This section determines the biaxial strain in the (001) plane for which the volume per atom of ScGa2InO6 (Cm) is 12.67 Å³ within 0.02 Å³. All runs use MACE-MPA-0 in MACE 0.3.16. Runs are available at 0, +1, +2 and +3 % and at no intermediate or further settings.

The first calculation is done at 0 % and gives 12.52 Å³. Because stretching a crystal usually gives it more volume, a value that is too low indicates which side to search. The next setting was +1 %, and the result was 12.67 Å³. The result is within the tolerance, which ends the search. In total, two runs were needed.